The task is to identify, from 9 crystals of space group I-42m, a crystal whose volume per atom equals 21.859 Å³ within 0.300 Å³. I proceed candidate by candidate, calculating the volume per atom with PBEsol in VASP. To guide the search, I use the mean atomic mass, which is known for all candidates and given below.

```
candidate   mean atomic mass (u)
NaAg2SbTe4                   109
Cu3AsSe4                      73
Zn2GaCuTe4                    97
NaInCd2Se4                    85
Al4SbAs2P                     51
TiCdCu2Te4                   100
In4SbAs2P                     95
Ga4SbAs2P                     73
GaCu2AgSe4                    78
```

My choice is guided by earlier results for crystals of space group I-42m, in which those with a higher mean atomic mass mostly also show a larger volume per atom.

A first calculation, for Zn2GaCuTe4, gives 27.373 Å³. Since the value exceeds the target, the next candidate should have a lower mean atomic mass. I chose Cu3AsSe4 (73 u) and obtained 21.055 Å³. A linear estimate from the last two results places the target near a mean atomic mass of 76 u. The closest remaining candidate is GaCu2AgSe4 (78 u), which gives 21.869 Å³. The search is over: this is the crystal that meets the target of 21.859 Å³.